## Setting the mean nearest-neighbour distance of TiAl2 (Cmmm) by adjusting the thickness of a film with (100) faces

I ask at which thickness of a film with (100) faces the mean nearest-neighbour distance of TiAl2 (Cmmm) reaches 2.7637 Å, within 0.0010 Å, and answer this with r2SCAN calculations in the unnamed code. I could only run calculations at 3.9, 5.9, 7.9 and 9.8 Å, so the answer is restricted to these settings.

A first calculation at 5.9 Å results in 2.7497 Å. The value so far falls short of the target. To find the right direction, I make a second run at 7.9 Å and find 2.7407 Å. As the last step moved away from the target, the next run is at 3.9 Å, on the other side. The result is 2.7643 Å. This is close enough to 2.7637 Å to meet the tolerance, and I stopped there.